Search among films with (001) faces for a target net spin moment per atom

The target was a net spin moment per atom of 0.604 μB, within 0.040 μB, among 8 films with (001) faces. Calculations used HSE06 in the unnamed plane-wave code, one candidate at a time. All structures were taken from prior relaxations with PBEsol. The density of states near the Fermi level of each candidate was known from earlier calculations and is listed below.

```
candidate           crystal structure                     film  DOS within 0.2 eV of the Fermi level (states/eV per atom)
Ti2Co(001)                     I4/mmm                    9.5 Å                                                        0.5
AlGa2Fe4(001)                       –  10 Å, Ga at the surface                                                        0.3
ZrTiCo(001)                         –  10 Å, Zr at the surface                                                        0.5
Gd10Y5Au3Te12(001)                  –   9 Å, Gd at the surface                                                        0.3
TiNbCo(001)                         –  10 Å, Nb at the surface                                                        0.5
Al3Fe4(001)                         –  10 Å, Al at the surface                                                        0.3
AlFe4Si2(001)                       –  10 Å, Si at the surface                                                        0.2
AlIn2Fe4(001)                       –  10 Å, In at the surface                                                        0.4
```

The search drew on earlier results for films with (001) faces, in which a higher density of states near the Fermi level mostly coincided with a smaller net spin moment per atom.

1. The search began with AlFe4Si2(001), which gave 1.546 μB.
2. The result lay above the target. The next candidate, AlGa2Fe4(001), had a higher density of states near the Fermi level (0.3 states/eV per atom) and gave 1.455 μB.
3. Too high. A higher density of states near the Fermi level was sought, and ZrTiCo(001), at 0.5 states/eV per atom, gave 0.622 μB.

The match was found here, after three runs.